Matching a wanted band gap across crystals that contain gallium

Which of 10 crystals that contain gallium has a band gap of 0.8 eV, within 0.1 eV? We calculate the band gap for one candidate at a time, with PBEsol in Quantum ESPRESSO 7.5.

Here is the formation energy of each candidate, as known from earlier calculations.

```
candidate,formation energy (eV/atom)
Al3GaInAs5 (Pm),-0.35
GaIn2AsP2 (I-4m2),-0.24
Ga3InSbAs3 (Cm),-0.20
Nb2GaC (P6_3/mmc),-0.62
AlGaIn3Sb5 (R3m),-0.08
Ga2In2Sb3P (P3m1),-0.10
Ga3SbP2 (I-4m2),-0.25
GaInAg2O4 (P2/m),-1.17
GaRu2Bi (P2_1),0.18
Sc2GaN3 (Immm),-1.42
```

Earlier results for crystals that contain gallium show that those with a higher formation energy mostly have a smaller band gap. We use this to guide the choice.

The first candidate is Nb2GaC. Its band gap comes out as 0.0 eV.

This is too low. So we pick a crystal with a lower formation energy: Sc2GaN3, with -1.42 eV/atom. It gives 0.8 eV.

This crystal meets the target. No further calculation is needed.